Here is the question. Which of these 11 films with (010) faces has a net spin moment per atom of 1.739 μB, within 0.070 μB? We calculate the net spin moment per atom one candidate at a time, with PBE in VASP 6.6.1. From earlier calculations, we already know the density of states near the Fermi level of each candidate. Here they are.

| candidate | crystal structure | film | DOS within 0.2 eV of the Fermi level (states/eV per atom) |
|---|---|---|---|
| Fe3CoNi2(010) | C2/m | 3.6 Å | 1.376 |
| MnCoP(010) | Pnma | 3.4 Å | 0.915 |
| FeNi(010) | Cmmm | 5.4 Å | 1.060 |
| VNi2Pd2Si2Ge(010) | – | 12 Å, V at the surface | 0.601 |
| CrSb2(010) | Pnnm | 6.9 Å | 0.598 |
| FeCoB(010) | Pbcm | 7.5 Å | 0.945 |
| Fe3CoNiPt(010) | Amm2 | 7.4 Å | 1.081 |
| TiCrO4(010) | Cmmm | 13.0 Å | 0.315 |
| Li2CrO3(010) | Cc | 12.7 Å | 0.358 |
| VWO4(010) | Cmmm | 3.4 Å | 0.697 |
| Fe3Co(010) | Cmmm | 6.0 Å | 0.926 |

Among films with (010) faces, earlier results link the two properties. A higher density of states near the Fermi level mostly comes with a larger net spin moment per atom. That guides the next choice.

1. We start with FeCoB(010). The result is 1.059 μB.
2. The result is too low, so the next density of states near the Fermi level should be higher. Fe3CoNi2(010) has 1.376 states/eV per atom. It gives 1.976 μB.
3. Above target. We go to Fe3CoNiPt(010), with its lower density of states near the Fermi level of 1.081 states/eV per atom, and get 1.872 μB.
4. That is too high. So we want a crystal whose density of states near the Fermi level is lower. We take FeNi(010), with a density of states near the Fermi level of 1.060 states/eV per atom. It gives 1.783 μB.

That result falls inside the tolerance. The search ends here with this crystal, after four runs.